The task is to find the pressure that brings the elastic constant C11 of Li2Se (antifluorite) to 74.7 GPa, within 1.0 GPa, using PBEsol in Quantum ESPRESSO. The runs available to us cover 0, 1.5, 3 and 6 GPa, and nothing in between.

The first run, at 0 GPa, gives 68.9 GPa.
Because the first run used an extreme setting and undershot, every remaining candidate lies on the same side. Next up is 1.5 GPa, and it comes out at 75.3 GPa.
That is within the tolerance, so we stop.
To get exactly 74.7 GPa, interpolation between the runs suggests about 1.36 GPa.